The aim is to find, among 12 crystals of four elements, one with a band gap of 2.737 eV to within 0.090 eV. Each candidate is calculated in turn with WC in GPAW 26.7.0. All crystals entered the calculations in structures previously relaxed with r2SCAN.

We start from the mean atomic mass of each candidate, already available and shown below.

| candidate | structure | mean atomic mass (u) |
|---|---|---|
| Sr2TaAlO6 | P4/mmm | 47.92 |
| In2NiAgAu | P3m1 | 118.63 |
| GaBSbAs | Pmm2 | 69.30 |
| Nb12Al2GaSn | Fm-3 | 84.83 |
| SrTi2PbO6 | Amm2 | 48.65 |
| Sc2Cd3SnO8 | Cm | 48.13 |
| Ga2InSb2As | I-4m2 | 95.45 |
| Al4Ni2IrRu | Pmm2 | 64.83 |
| ZrSi2GeO8 | Imm2 | 29.00 |
| SiGe2SnO8 | P-1 | 35.00 |
| BaSrPt2O6 | P-6m2 | 71.11 |
| Mg6TeSe3S2 | P3m1 | 47.87 |

Among crystals of four elements, a higher mean atomic mass has mostly gone with a smaller band gap in earlier results, and the search uses this as a guide. Starting with BaSrPt2O6, we obtain 1.619 eV. This is too low, so the next candidate has a lower mean atomic mass: Mg6TeSe3S2, with 47.87 u. It gives 1.275 eV. Against the rule of thumb, Mg6TeSe3S2 took the value further from the target. The mean atomic mass alone does not decide the outcome, and we go on. To raise the value, the next candidate has a lower mean atomic mass. This is ZrSi2GeO8 at 29.00 u, giving 2.676 eV. This crystal falls within the tolerance and is therefore the match. The search took three runs.